### Crystals that contain tin: screening by band gap

The aim is to find, among 13 crystals that contain tin, one with a band gap of 1.490 eV (tolerance 0.080 eV). Candidates are calculated one by one using PBE in Quantum ESPRESSO. The table below lists the mean nearest-neighbour distance of each candidate, taken from earlier calculations.

```json
[
  {"candidate": "Hg4SnTeSe4", "structure": "R3m", "mean nearest-neighbour distance (Å)": 2.885},
  {"candidate": "MgCdSn2O6", "structure": "Cm", "mean nearest-neighbour distance (Å)": 2.052},
  {"candidate": "Ba3HfSn2O9", "structure": "P-3m1", "mean nearest-neighbour distance (Å)": 2.263},
  {"candidate": "ScCoSn", "structure": "Fmmm", "mean nearest-neighbour distance (Å)": 2.687},
  {"candidate": "Mg2SnPCl3", "structure": "P4/mmm", "mean nearest-neighbour distance (Å)": 2.720},
  {"candidate": "Cs2SnI3Cl3", "structure": "R3m", "mean nearest-neighbour distance (Å)": 2.943},
  {"candidate": "BaTi2SnO6", "structure": "I4mm", "mean nearest-neighbour distance (Å)": 1.999},
  {"candidate": "SnPb", "structure": "R-3m", "mean nearest-neighbour distance (Å)": 3.474},
  {"candidate": "Hf2Si4GeSnO16", "structure": "P-4m2", "mean nearest-neighbour distance (Å)": 1.714},
  {"candidate": "SnS2O6", "structure": "Pa-3", "mean nearest-neighbour distance (Å)": 1.623},
  {"candidate": "YZnSn", "structure": "Imma", "mean nearest-neighbour distance (Å)": 2.976},
  {"candidate": "SiGeSn2", "structure": "C2/m", "mean nearest-neighbour distance (Å)": 2.555},
  {"candidate": "Ti2NiPtSn2", "structure": "R3m", "mean nearest-neighbour distance (Å)": 2.592}
]
```

Among crystals that contain tin, a larger mean nearest-neighbour distance has mostly gone with a smaller band gap in earlier results. The search used this as a guide.

First candidate: SnS2O6, 1.944 eV. With the result too high, the next choice is BaTi2SnO6, which has a larger mean nearest-neighbour distance (1.999 Å). The calculation gives 1.553 eV. This crystal is therefore the one sought, and the search ends here.